From 16 crystals that contain rhodium, a crystal with an elastic constant C11 of 251 GPa, within 10 GPa, was sought. Each candidate was calculated individually with r2SCAN in the unnamed code.

The formation energy of each candidate, known from earlier calculations, is listed below.

| candidate | formation energy (eV/atom) |
|---|---|
| TiAl2Rh (P-6m2) | −0.554 |
| Al2RhMo (P4/mmm) | −0.543 |
| Rh3Mo (Cu3Au type) | −0.196 |
| AgRh3 (P4/mmm) | 0.134 |
| PtRhRu2 (I4/mmm) | 0.052 |
| Pt2RhIr (P3m1) | 0.035 |
| YRh (CsCl type) | −0.890 |
| MnCoRhGe (F-43m) | −0.433 |
| LiSc2Rh (Heusler) | −0.572 |
| Ta2Al5Rh (P4/mmm) | −0.297 |
| PtRhIr2 (P4mm) | −0.005 |
| AgRh2Ru (P3m1) | 0.216 |
| Al3CoRh (P3m1) | −0.610 |
| Ag2RhIr (P3m1) | 0.167 |
| NbRh3 (Cu3Au type) | −0.575 |
| LiIn2Rh (Heusler) | −0.496 |

The choice was guided by earlier results for crystals that contain rhodium, in which a higher formation energy mostly went with a higher elastic constant C11. Starting with Rh3Mo, we obtained 459 GPa. Since the value exceeded the target, the next candidate had a lower formation energy. This was Al3CoRh (−0.610 eV/atom), which gave 249 GPa. This crystal was therefore the one sought, and the search ended.